I went looking among 9 films that contain bromine for one with an electron affinity of 4.23 eV (tolerance 0.09 eV), running VASP with PBE on one candidate after another.

Earlier calculations give the band gap for each candidate, as follows:

```
candidate        crystal structure    film  band gap (eV)
Li4BrCl3(11-20)               R-3m   5.6 Å          4.239
Cs2BrCl(10-10)                R-3m   8.9 Å          3.100
CsRbSnBr6(110)               F-43m  11.8 Å          1.516
Na2BrCl(10-10)                R-3m  10.8 Å          2.914
Mg4PBr5(10-10)               P-62m  20.4 Å          2.041
LiAg3Br4(010)                 C2/m   6.1 Å          1.377
PbSbBrO2(100)                 I4mm   3.9 Å          2.581
Mg2PBr(11-20)                  R3m  16.9 Å          0.842
RbMnBr3(10-10)            P6_3/mmc  13.2 Å          1.257
```

From what we already know about films that contain bromine, a smaller electron affinity usually comes with a larger band gap. That guided the next pick.

1. The first candidate was Na2BrCl(10-10). Its electron affinity is 2.48 eV.
2. Too low. Next I took RbMnBr3(10-10), whose band gap is smaller (1.257 eV), and got 3.48 eV.
3. As the last result was too low, the search moved to a smaller band gap and took Mg2PBr(11-20) (0.842 eV), giving 4.19 eV.

That makes this the crystal I was after, matching 4.23 eV closely enough.